### Crystals of three elements: selection by maximum zone-centre phonon frequency without LO shift

Which of 12 crystals of three elements has a maximum zone-centre phonon frequency without LO shift of 649.59 cm⁻¹, within 30.00 cm⁻¹? To answer this, the maximum zone-centre phonon frequency without LO shift is computed with r2SCAN+D3(BJ), using the unnamed plane-wave code, for one candidate at a time.

The mean atomic mass of each candidate is already known and is listed in the table below.

| candidate | mean atomic mass (u) |
|---|---|
| Hf3SeS5 (R3) | 86 |
| Hg3SeS2 (Imm2) | 124 |
| GaInS3 (Cmc2_1) | 56 |
| SiSeS (P2/m) | 46 |
| KNbO3 (R-3) | 36 |
| TaCu3Se4 (P-43m) | 86 |
| CdHg3O4 (Pm) | 97 |
| Ga3InS4 (P3m1) | 57 |
| C4S3F4 (P-1) | 20 |
| ZrSnS4 (P2/m) | 56 |
| AsTeI (P3m1) | 110 |
| CuPN2 (I-42d) | 31 |

In earlier results for crystals of three elements, those with a higher mean atomic mass mostly had a lower maximum zone-centre phonon frequency without LO shift. The search relies on this trend when choosing candidates. The first candidate is Hg3SeS2, whose maximum zone-centre phonon frequency without LO shift comes out as 276.11 cm⁻¹. Since the result is below the target, a crystal with a lower mean atomic mass is chosen next. This is Hf3SeS5, whose mean atomic mass is 86 u, and its result is 326.63 cm⁻¹. This is too low, so the next candidate should have a lower mean atomic mass: Ga3InS4, with 57 u. It gives 353.94 cm⁻¹. Because the last result is too low, the search moves to a crystal with a lower mean atomic mass, namely CuPN2 (31 u). The result is 1027.51 cm⁻¹. The last two results, joined by a straight line, indicate a mean atomic mass of about 46 u. The next candidate is therefore SiSeS, whose mean atomic mass of 46 u is closest, and the calculation gives 527.76 cm⁻¹. A linear estimate from the last two results suggests a mean atomic mass of roughly 42 u. The closest remaining candidate is KNbO3 (36 u), which yields 792.91 cm⁻¹. The search ended without a match. Judging from the results so far and the rule that guided the search, the sought crystal should have a mean atomic mass between 36 u and 46 u, but none of the untried candidates falls in that range. The closest result, 527.76 cm⁻¹, belonged to SiSeS.